Task: tune the biaxial strain in the (001) plane until MoB (Cmcm) has a Fermi velocity of 5.62 ×10⁵ m/s, within 0.03 ×10⁵ m/s. All runs are revTPSS in VASP. Structures come from an earlier relaxation with r2SCAN. The available settings are limited to -1.6, -0.8, 0, +0.8 and +1.6 %, and the answer must be sought among these.

At 0 % the first run comes out at 5.86 ×10⁵ m/s. That is too high, and one run doesn't show which way to go, so we tried -0.8 % next. It gives 5.99 ×10⁵ m/s. Drawing a straight line through the last two points puts the target near +1.48 %. So next is +1.6 %: 5.61 ×10⁵ m/s. That is within the tolerance, so the search stops here after three runs.